## How the biaxial strain in the (0001) plane changes the density of TaCrS4 (P-6m2)

The target is a density of 5.26 g/cm³ for TaCrS4 (P-6m2). A deviation of up to 0.02 g/cm³ is acceptable. We change the biaxial strain in the (0001) plane and calculate with rev-vdW-DF2 in VASP. Only the following settings can be chosen for a run: 0, +1.5, +3 and +4.5 %.

The first run is at 0 %. It gives 5.65 g/cm³. The current value is too high. Here the physics helps, since stretching a crystal usually lowers its density. The next setting is therefore +3 %. It gives 5.38 g/cm³.

Draw a straight line through the last two runs. It reaches the target at about +4.3 %. The nearest available setting is +4.5 %, which gives 5.27 g/cm³. The result is close enough to the target of 5.26 g/cm³. We can stop the search now.